## Control of the biaxial strain in the (0001) plane to set the mean nearest-neighbour distance of Ta2VWN4 (P3m1)

Objective: the biaxial strain in the (0001) plane at which Ta2VWN4 (P3m1) has a mean nearest-neighbour distance of 2.1352 Å, to within 0.0010 Å. Method: PET-OMat-S as implemented in UPET 0.3.1. Calculations are available only at the following settings: -3.6, -2.4, -1.2 and 0 %.

An initial run at 0 % gives 2.1645 Å.

It is known that stretching a crystal usually moves its atoms apart. As the value so far is too high, the search moves to -2.4 %, which gives 2.1444 Å.

The linear estimate is -3.5 %. The nearest setting, -3.6 %, is calculated next and gives 2.1358 Å.

This agrees with the target within the tolerance. The search ends after three runs.